# Finding the biaxial strain in the (001) plane that gives AlGaIn2N4 (Pc) a chosen band gap

Using HSE06@PBE in GPAW 26.7.0, we look for the biaxial strain in the (001) plane that brings the band gap of AlGaIn2N4 (Pc) to 1.795 eV, within 0.010 eV. PBEsol supplies the relaxed structures on which these calculations rest. Runs are available at -1.6, -0.8, 0, +0.8 and +1.6 % and at no other setting, so the answer must be one of these.

At 0 %, our first run yields 1.994 eV. That is too high, and one run does not show which way to go, so we try -1.6 %. It gives 2.086 eV. The change goes the wrong way. On the other side, at +0.8 %, we find 1.903 eV. The last two runs, joined by a straight line, put the target at about +2.22 %. We take +1.6 % as the nearest setting and find 1.801 eV. That value lies close enough to the target, 1.795 eV, and we stop after four runs.

All runs from the steps above appear below, listed in the order we made them.

| strain (%) | band gap (eV) |
|---|---|
| 0 | 1.994 |
| -1.6 | 2.086 |
| 0.8 | 1.903 |
| 1.6 | 1.801 |